Finding the biaxial strain in its plane that gives GeBi2Te4 (single layer) a chosen film height

Which biaxial strain in its plane gives GeBi2Te4 (single layer) a film height of 11.510 Å? A deviation of up to 0.020 Å is accepted. The film height is calculated with MACE-MPA-0 in MACE 0.3.16. Calculations can be done for -1.6, -0.8, 0, +0.8 and +1.6 % and for no other setting.

Start at +0.8 %. This gives 11.188 Å. That is too low. One run does not show which way to go, so we try +1.6 %. This gives 11.088 Å.

By a linear estimate, the target lies at about -1.78 %. The closest available setting is -1.6 %, and it gives 11.497 Å. That is within the tolerance, so no further run is needed. Total: three runs.